### Choosing among crystals that contain magnesium to match a set bulk modulus

This page records a search among 16 crystals that contain magnesium for a bulk modulus of 85.43 GPa, with a tolerance of 7.00 GPa. Each candidate is calculated in turn with LDA in the unnamed plane-wave code.

The table below lists the formation energy for each candidate, taken from earlier calculations.

| candidate | structure | formation energy (eV/atom) |
|---|---|---|
| MgZn4CdSe6 | P3m1 | −0.72 |
| Mg2Zn3CdSe6 | P31m | −0.81 |
| Mg4AgAu3 | Im-3m | −0.55 |
| Mg2SiGeAs4 | I-4 | −0.28 |
| MgSc4Al2Cd | R-3m | −0.36 |
| Mg2ZnCd2HgTe6 | C2 | −0.48 |
| Mg5CdSe6 | P3m1 | −1.12 |
| Mg4Ag3Au | Im-3m | −0.37 |
| Mg2ZnCdO4 | P3m1 | −2.15 |
| Mg4ZnCdSe6 | P3m1 | −1.02 |
| MgSiO3 | R-3 | −3.13 |
| MgGeN2 | R3m | −0.63 |
| MgZnAl4O8 | F-43m | −3.17 |
| Na2MgCd | P6_3/mmc | 0.00 |
| Na2MgHg | P6_3/mmc | −0.16 |
| Mg3Al4 | C2/m | 0.02 |

Previous results for crystals that contain magnesium point to a trend: a higher formation energy mostly comes with a lower bulk modulus. The search follows this trend.

1. The first candidate is Mg3Al4, and its bulk modulus comes out as 60.71 GPa.
2. The value falls short of the target, which points to a lower formation energy. The next candidate is MgSc4Al2Cd, with −0.36 eV/atom, giving 78.96 GPa.

That matches the target of 85.43 GPa, and the search stops after two runs.